Finding the biaxial strain in the (0001) plane that gives AlGaIn2O6 (R3) a wanted mean nearest-neighbour distance

For AlGaIn2O6 (R3), we look for the biaxial strain in the (0001) plane that brings the mean nearest-neighbour distance to 1.9844 Å, within 0.0010 Å. Each setting is calculated with SevenNet-0, using SevenNet. Possible runs are restricted to the settings 0, +0.8, +1.6 and +2.4 %.

Run 1 is at 0 %. It gives 1.9703 Å.

Current value: too low. Because stretching a crystal usually moves its atoms apart, the search moves toward +1.6 %. Result: 1.9840 Å.

That is close enough to the target 1.9844 Å, and the search ends after two runs.